Among 14 crystals of space group P4/mmm we look for a crystal whose density of states near the Fermi level is 0.211 states/eV per atom to within 0.030 states/eV per atom. Each candidate is calculated separately with r2SCAN, using VASP. Before these calculations, the structures had been relaxed with a different method, PBEsol.

For all candidates the mean atomic mass is known in advance:

```
candidate   mean atomic mass (u)
Co2NiPt4Ir                   144
In2TeS                        97
TaSiGe                        94
SrFeCO2                       37
TiZn2Pd                       71
NiAg                          83
Hf2VRh                       128
La6ZnInC2                    104
Sr2IrSnO6                     58
Zr2CuPt                      110
Zr2CO                         53
TiTaRu2                      108
Nb2Cu                         83
Ba2NbFeO6                     52
```

The choice is guided by a trend seen in earlier results for crystals of space group P4/mmm: where the mean atomic mass is higher, the density of states near the Fermi level is mostly higher.

We start with Zr2CO, which gives 0.346 states/eV per atom.

A candidate with a lower mean atomic mass should bring the value down. The next one is SrFeCO2, whose mean atomic mass is 37 u, and it gives 0.240 states/eV per atom.

This matches the target of 0.211 states/eV per atom within the tolerance. The crystal sought has been found.